At what biaxial strain in the (0001) plane does WMoN2 (P-3m1) attain a density of 12.68 g/cm³, to within 0.02 g/cm³? Calculations with PBE in Quantum ESPRESSO are used to answer this. Calculations are available only at the following settings: -1, -0.5, 0, +0.5 and +1 %.

The search begins at 0 %, where the result is 12.61 g/cm³.

The result up to this point is too low. Given that stretching a crystal usually lowers its density, the setting -1 % is examined next. It gives 12.78 g/cm³.

According to a linear estimate based on the last two runs, the target should be met at about -0.41 %. At -0.5 %, the nearest setting that can be used, the result is 12.69 g/cm³.

This value satisfies the tolerance, and the search therefore ends.